## Searching elemental crystals for a wanted Fermi velocity

Suppose we want a crystal with a Fermi velocity of 9.9 ×10⁵ m/s, give or take 0.3 ×10⁵ m/s, among 11 elemental crystals. We calculate the Fermi velocity of the candidates one by one with rev-vdW-DF2, using VASP 6.6.1. The following table gives, for each candidate, the volume per atom found in earlier calculations.

| candidate | structure | volume per atom (Å³) |
|---|---|---|
| Mo | bcc | 15.550 |
| I | I4/mmm | 37.918 |
| Pb | hcp | 30.829 |
| Ir | fcc | 14.385 |
| Ru | fcc | 13.563 |
| Br | I4/mmm | 28.334 |
| Pt | hcp | 15.510 |
| W | fcc | 16.125 |
| Cl | I4/mmm | 22.489 |
| Cu | P6_3/mmc | 11.721 |
| Hf | fcc | 21.858 |

For elemental crystals, earlier results show that the volume per atom and the Fermi velocity mostly rise together, so that a larger volume per atom goes with a higher Fermi velocity. We used this trend to pick the next candidate.

The first candidate is Ru, and its Fermi velocity comes out as 6.8 ×10⁵ m/s. This is too low, so we next take a crystal with a larger volume per atom: Hf, whose volume per atom is 21.858 Å³. It gives 4.7 ×10⁵ m/s. The result for Hf does not fit the rule of thumb, since it lies further from the target than before. More than the volume per atom must play a part, so we keep searching. Since we are below the target, we look for a larger volume per atom. For I it is 37.918 Å³, and the result is 12.1 ×10⁵ m/s. A linear estimate from the last two results points to a volume per atom of roughly 33.143 Å³. Among the crystals not yet calculated, Pb is nearest at 30.829 Å³, and we obtain 10.1 ×10⁵ m/s. This crystal is therefore the one we set out to find, with 9.9 ×10⁵ m/s as the target, and no further candidates needed checking.